## Adjusting the biaxial strain in the (0001) plane to reach a set strain normal to the plane in Mn2FeTe3 (R-3c)

The biaxial strain in the (0001) plane at which the strain normal to the plane of Mn2FeTe3 (R-3c) attains 0.783 %, within 0.100 %, was located by means of PBEsol calculations in VASP. Runs are available at -3, -1.5, +1.5 and +3 % and at no other settings.

At -3 %, the initial run gave a value of 1.359 %. The next setting, -1.5 %, was selected on physical grounds: the value so far was too high, and a crystal that is stretched in a plane usually gets thinner across it. This run gave 0.726 %. The result is within the tolerance, and no further runs were needed. In total the search took two runs.